We look for the biaxial strain in the (010) plane that brings the mean nearest-neighbour distance of NbZn2BiN4 (Pm) to 1.9931 Å (tolerance 0.0010 Å), calculating with PBEsol in VASP. The calculations can be run at -1.5, -0.75, 0, +0.75 and +1.5 % and at no other settings.

The first run, at 0 %, gives 2.0026 Å. The value so far is too high. Since stretching a crystal usually moves its atoms apart, the next setting is -1.5 %, which gives 1.9927 Å.

This is within the tolerance, so the search ends. An interpolation between the runs puts the exact value of 1.9931 Å at about -1.439 %.